The aim is to find the biaxial strain in the (001) plane at which MgCd2Se2S (Imm2) has a volume per atom of 26.33 Å³, to within 0.03 Å³. Calculations use AM05 in VASP. The setting can take the values -3.6, -2.4, -1.2 and 0 %, and runs at intermediate settings are not possible.

Starting from 0 %, the calculation returns 26.52 Å³. So far the result is too high. It is known that stretching a crystal usually gives it more volume. This points to -1.2 % as the next setting, which yields 26.32 Å³.

With this, the target is met and the search is complete. Exactly 26.33 Å³ would occur at about -1.14 %, interpolated between the runs.